There are 9 films that contain tellurium to choose from, and the target is an electron affinity of 3.569 eV, within 0.020 eV. Each candidate gets its own optB88-vdW calculation in SIESTA. The atoms sit where a prior relaxation with PBEsol placed them.

Earlier calculations already give the band gap of each candidate, as the table shows.

| candidate | crystal structure | film | band gap (eV) |
|---|---|---|---|
| Bi3SbTe5Se(010) | Cm | 4.3 Å | 1.187 |
| LiBiTeSe(100) | Pmn2_1 | 4.5 Å | 1.244 |
| Sn2TeS(11-20) | R-3m | 4.3 Å | 1.133 |
| TlBiTeSe(11-20) | R3m | 6.6 Å | 0.291 |
| Zn4CdTe2Se3(11-20) | R3m | 6.2 Å | 1.984 |
| MgZnHg3Te5(100) | Imm2 | 4.5 Å | 1.829 |
| MgCdTe2(110) | I-42d | 6.9 Å | 2.121 |
| Sc2GeTe2Se2(100) | Imm2 | 8.4 Å | 0.487 |
| GeTe(11-20) | R3m | 12.5 Å | 0.650 |

For films that contain tellurium, earlier calculations suggest that the electron affinity is mostly smaller when the band gap is larger. The choice of candidates follows that trend.

First up is Sn2TeS(11-20), with a result of 3.703 eV.

Above the target, then. Next in line is LiBiTeSe(100), chosen for its larger band gap of 1.244 eV, and it gives 3.737 eV.

The rule of thumb fails for LiBiTeSe(100), whose result moves away from the target. Something besides band gap matters, so more candidates follow. Since the value is above the target, Zn4CdTe2Se3(11-20) follows, its band gap of 1.984 eV being larger. It returns 3.560 eV.

This is the crystal the search was looking for, found after three runs.